A target band gap of 0.38 eV, with a tolerance of 0.01 eV, is set for Ga4TeSe3 (P3m1). The required strain along [0001] under uniaxial stress is located by calculations with PBE+D3(BJ) in VASP. Runs are possible only at the following settings: -0.5, 0, +0.5 and +1 %.

A first run is made at +0.5 % and gives 0.46 eV. A second run at 0 % is needed, because the first value is too high and one run gives no direction. It yields 0.42 eV. A straight-line estimate through the last two points gives about -0.50 %. The nearest available setting is -0.5 %, and it yields 0.38 eV. This lies within the tolerance of the target, and the search is stopped here.